# Crystals that contain chlorine: selection by elastic constant C11

Among 9 crystals that contain chlorine, a crystal is sought whose elastic constant C11 equals 69.6 GPa, within 3.0 GPa. Each candidate is calculated in turn with SevenNet-0+D3(BJ) in SevenNet 0.13.0. Values of the formation energy, taken from earlier calculations, are shown for every candidate in the table.

\begin{tabular}{lrr}
\hline
candidate & structure & formation energy (eV/atom) \\
\hline
Ca2NCl & P-3m1 & -1.7329 \\
LuTlAsCl & R3m & -1.2517 \\
Hg2ICl & I4mm & -0.5647 \\
Sc2Br3Cl3 & R3 & -2.1699 \\
Ca3Ga2Cl2O5 & I4/mmm & -2.5101 \\
MgCl2 & CdI2 type & -2.0468 \\
Li3Cl2F & I4/mmm & -2.2574 \\
CuAgCl2 & P-4m2 & -0.4618 \\
NbSbN2Cl2 & R3m & -0.6516 \\
\hline
\end{tabular}

Previous results show a trend within crystals that contain chlorine: a higher formation energy mostly goes with a lower elastic constant C11. The search uses this to choose.

For the first candidate, CuAgCl2, the elastic constant C11 comes out as 50.7 GPa.

A lower formation energy is needed after this low result, and NbSbN2Cl2, at -0.6516 eV/atom, is calculated next, giving 68.3 GPa.

This crystal is therefore the one sought, and the search ends.